**Screening crystals of space group P4/mmm for a given refractive index**

The aim is to find which of 12 crystals of space group P4/mmm has a refractive index of 1.57, within 0.04. The refractive index is calculated with r2SCAN in the unnamed plane-wave code, one candidate at a time.

Values of the band gap for the candidates are known from earlier calculations and are collected below.

```json
[
  {"candidate": "K2HF", "band gap (eV)": 4.5},
  {"candidate": "BaSrO2", "band gap (eV)": 2.6},
  {"candidate": "Cs2BrCl", "band gap (eV)": 5.4},
  {"candidate": "Cs2PtCl4", "band gap (eV)": 2.4},
  {"candidate": "ZrHfO4", "band gap (eV)": 3.8},
  {"candidate": "AlTlF4", "band gap (eV)": 4.7},
  {"candidate": "BaYSe2F", "band gap (eV)": 2.0},
  {"candidate": "K2ICl", "band gap (eV)": 4.9},
  {"candidate": "HfTiO4", "band gap (eV)": 1.7},
  {"candidate": "Sr2TeS", "band gap (eV)": 2.4},
  {"candidate": "Mg2TeSe", "band gap (eV)": 1.3},
  {"candidate": "RbKCl2", "band gap (eV)": 5.6}
]
```

Earlier results for crystals of space group P4/mmm show that those with a larger band gap mostly have a lower refractive index. This guides the choice of candidates. The first calculation is made for Mg2TeSe and yields 2.57. Because the last result is too high, the search moves to a crystal with a larger band gap, namely K2ICl (4.9 eV). The result is 1.57. That result is within the tolerance, so this is the crystal that was sought.